Identifying one of the crystals that contain arsenic with a specified minimum direct gap

Among 9 crystals that contain arsenic, a crystal with a minimum direct gap of 1.9 eV is sought, within a tolerance of 0.1 eV. Each candidate is calculated in turn, with PBE0@PBE in GPAW. All calculations start from geometries relaxed with PBE.

For all candidates, the mean atomic mass is available in advance. The values are as follows.

| candidate | structure | mean atomic mass (u) |
|---|---|---|
| Tl3AsSe2S | Cm | 125 |
| AlGa2As3 | P3m1 | 65 |
| Al5GaInAs7 | Cm | 60 |
| Al4SbAs2P | Pmm2 | 51 |
| AlGa2InAs4 | Cm | 73 |
| Al12Sb3As8P | Cm | 55 |
| LiGaAs2O7 | C2 | 31 |
| AlGaInAs3 | Cm | 73 |
| SbAsTe2S | C2/m | 97 |

Previous results for crystals that contain arsenic point to an opposing tendency, namely that a higher mean atomic mass mostly accompanies a smaller minimum direct gap. This informs the choice.

The first calculation, for Al4SbAs2P, yielded 2.1 eV. The result exceeds the target. The next candidate is therefore Al12Sb3As8P, whose mean atomic mass is higher at 55 u. Its result was 2.8 eV. For Al12Sb3As8P, the result moved in the wrong direction. This shows that the mean atomic mass is not all that matters. The search continues with the remaining candidates. As the value is too high, the search moved to a higher mean atomic mass, choosing AlGa2InAs4 (73 u). The calculation gave 1.4 eV. A linear estimate from the last two results placed the target at a mean atomic mass of about 67 u. The nearest candidate left was AlGa2As3 (65 u), which gave 1.9 eV. The result matches the target of 1.9 eV, so this is the crystal that was looked for. The search took four runs.